To find the strain along [100] under uniaxial stress for which the density of HfPtS4 (P2/m) is 6.61 g/cm³ (within 0.01 g/cm³), I ran a series of PET-MAD-S 1.6+D3(BJ) calculations in UPET. Only -1.5, 0, +1.5 and +3 % can be used as settings.

Starting at 0 %, I obtain 6.76 g/cm³.

At this point the result was too high. It is known that stretching a crystal usually lowers its density, so the next run used +3 % and gave 6.61 g/cm³. This is within the tolerance of the target, so I stopped the search here.